Goal: among 13 films that contain barium, one with a surface energy of 0.959 J/m², within 0.020 J/m². Candidates run one by one with PBEsol in GPAW.

The table gives the mean nearest-neighbour distance of each candidate, taken from earlier calculations.

```
candidate         crystal structure    film  mean nearest-neighbour distance (Å)
BaAgAs(11-20)              P6_3/mmc   6.8 Å                               2.7929
BaCl2(001)                     Pnma   9.4 Å                               3.0250
BaAl4(100)                   I4/mmm   9.1 Å                               2.8353
Ba2CaMoO6(110)                Fm-3m   8.9 Å                               2.1087
BaSeS(010)                       Cc   4.8 Å                               2.4981
BaLiBi(11-20)                 P-6m2   9.7 Å                               2.9526
BaZrPI(11-20)                   R3m   8.1 Å                               2.7579
BaCaSi4(110)                 C222_1   6.5 Å                               2.6038
BaZn2Sn2(100)                P4/nmm   7.1 Å                               2.8805
Ba4Sr(100)                     I4/m  16.2 Å                               4.1429
Ba2Bi(100)                   I4/mmm   7.8 Å                               3.5508
BaSrAlGa3(11-20)               P3m1   4.4 Å                               2.7360
BaTl2(10-10)               P6_3/mmc   4.5 Å                               3.1768
```

In earlier results for films that contain barium, the surface energy is mostly lower when the mean nearest-neighbour distance is larger. This is used to pick candidates. First candidate: BaTl2(10-10), surface energy 0.707 J/m². The result is too low, so BaCaSi4(110) follows, its mean nearest-neighbour distance smaller at 2.6038 Å. Result 0.760 J/m². That is too low, so the next candidate has a smaller mean nearest-neighbour distance: Ba2CaMoO6(110), with 2.1087 Å. It gives 0.962 J/m². This is the crystal sought, found after three runs.